Using PET-MAD-S 1.6 in UPET 0.3.1, we searched for the biaxial strain in the (001) plane at which the strain normal to the plane of YSc4In3N8 (Pm) equalled -0.602 % within 0.080 %. Calculations were limited to the settings -1.6, -0.8, +0.8 and +1.6 %.

The search started with a run at -1.6 %, which gave 0.792 %. The result so far was too high. Since a crystal that is stretched in a plane usually gets thinner across it, the next run used -0.8 %, which gave 0.393 %.

The last step went the right way but not far enough, so the next run was made further on, at +0.8 %. It gave -0.387 %. From the last two runs, a linear estimate put the target at about +1.24 %. The nearest setting we could use was +1.6 %. It gave -0.767 %. We found that the target of -0.602 % fell between the results for +0.8 % and +1.6 %, which were adjacent settings. Neither was within the tolerance. The best available setting was therefore +1.6 %, with -0.767 %, and a straight line between the two results suggested about +1.25 %.